Target: a transverse strain of 0.492 % (tolerance 0.050 %) for Y2AlInN4 (P-4m2), adjusted through the strain along [100] under uniaxial stress. Method: PBE, VASP 6.6.1. The computed settings are restricted to -1, -0.5, +0.5 and +1 %.

A first run was made at +1 %. It gives -0.498 %. The result is too low. The side of the next step is fixed by the fact that a crystal that is stretched in one direction usually shrinks across it, and the run at -0.5 % gave 0.257 %. A straight line through the last two runs reaches the target at about -0.97 %. The nearest available setting is -1 %, which gives 0.519 %. The result at -1 %, 0.519 %, lies within the tolerance, so the search ends after three runs.